Which of 14 crystals that contain silver has a maximum zone-centre phonon frequency without LO shift of 364 cm⁻¹, within 10 cm⁻¹? The maximum zone-centre phonon frequency without LO shift is calculated for one candidate at a time, with MACE-MPA-0 in MACE. The following table gives the known mean atomic mass of each candidate.

| candidate | structure | mean atomic mass (u) |
|---|---|---|
| InAg6Sn | P-6m2 | 110 |
| Ag6PbO5 | I4mm | 78 |
| NaAgO | P4/nmm | 49 |
| CuAg2Sn | Heusler | 99 |
| In3AgAu | C2 | 130 |
| InCuAgAu | F-43m | 121 |
| TiAg2PbO4 | I-4m2 | 67 |
| Ga2Ni3Ag3 | Pmmm | 80 |
| MgAgSb | half-Heusler | 85 |
| MgAgAsS3 | Cc | 51 |
| TaCo2Ag | P4/mmm | 102 |
| KAgO | R3m | 54 |
| FeCo2Ni4Ag | Pmm2 | 65 |
| Ni3AgBi | P-6m2 | 99 |

Among crystals that contain silver, a higher mean atomic mass has mostly been found together with a lower maximum zone-centre phonon frequency without LO shift in earlier results, and the selection was guided accordingly.

KAgO is calculated first. A maximum zone-centre phonon frequency without LO shift of 303 cm⁻¹ is obtained. A crystal with a lower mean atomic mass is required, as the last value is too low. NaAgO, whose mean atomic mass is 49 u, yields 361 cm⁻¹. The target 364 cm⁻¹ is thereby met, so this crystal was taken as the one looked for.